Finding the strain along [010] under uniaxial stress at which WP2 (C2/m) reaches a target density

Here is how I found the strain along [010] under uniaxial stress at which WP2 (C2/m) has a density of 9.49 g/cm³, to within 0.01 g/cm³. All runs were done with PBEsol in Quantum ESPRESSO 7.5. Bear in mind that the calculations can be set up at -1.6, -0.8, 0, +0.8 and +1.6 % and at no other settings.

The first run, at 0 %, gave 9.44 g/cm³.

The value so far was too low, and since stretching a crystal usually lowers its density, the next setting had to lie on the side that corrects this. I chose -0.8 %, which gave 9.49 g/cm³.

Since this lies within the tolerance, the search was complete after two runs.